## Selecting among crystals of space group Pm-3m by band gap

Using HSE06@PBE in GPAW, we calculate the band gap of 15 crystals of space group Pm-3m one by one until a value of 6.5 eV, within 0.2 eV, is found. Prior to these calculations, the structures were relaxed with PBEsol. The mean atomic mass of each candidate is already known and is listed below.

<table>
<tr><th>candidate</th><th>mean atomic mass (u)</th></tr>
<tr><td>Na4HF3</td><td>18.75</td></tr>
<tr><td>Ba4Se3O</td><td>100.28</td></tr>
<tr><td>RbNa3F4</td><td>28.80</td></tr>
<tr><td>Rb4ClF3</td><td>54.29</td></tr>
<tr><td>K4H3Br</td><td>29.91</td></tr>
<tr><td>K4ClF3</td><td>31.10</td></tr>
<tr><td>Cs3KI4</td><td>118.18</td></tr>
<tr><td>SrCa3F8</td><td>29.99</td></tr>
<tr><td>Cs4ClF3</td><td>78.01</td></tr>
<tr><td>Ca3MgS4</td><td>34.10</td></tr>
<tr><td>Li8Te3O</td><td>37.86</td></tr>
<tr><td>Na4ClF3</td><td>23.05</td></tr>
<tr><td>Ca3PCl3</td><td>36.79</td></tr>
<tr><td>Ag4Br3Cl</td><td>88.33</td></tr>
<tr><td>K4Br3F</td><td>51.89</td></tr>
</table>

Earlier results for crystals of space group Pm-3m show that those with a higher mean atomic mass mostly have a smaller band gap. This guides the choice of candidates. As the first candidate, Ca3MgS4 has a band gap of 3.1 eV. To raise the result, we select Na4HF3, with a lower mean atomic mass of 18.75 u. Its value is 6.6 eV. The search is thus complete after two runs, with this crystal as the result.